Sought: the strain along [11-20] under uniaxial stress at which the band gap of LiNbO2 (P6_3/mmc) reaches 2.59 eV, within 0.01 eV. This is answered by calculations with evGW@r2SCAN in VASP. Prior to these calculations, all structures had been relaxed with r2SCAN. Runs can be performed at the following settings only: -3, -2, -1 and 0 %.

The first run is made at 0 %. Result: 2.72 eV. The result from the first run, made at one end of the settings, is too high. The search is thus confined to one side, and −2 % follows. The value obtained is 2.61 eV. Not far enough yet. Continuing in the same direction, the run at −3 % gives 2.55 eV. The results of −3 % and −2 %, two neighbouring settings, lie on either side of 2.59 eV. Neither is within the tolerance, so no setting is found. The nearer result is that of −2 %, 2.61 eV. Interpolating linearly gives an estimate of about −2.3 %.

All runs described above are listed below in the order in which they were made.

```
strain (%)	band gap (eV)
0	2.72
-2	2.61
-3	2.55
```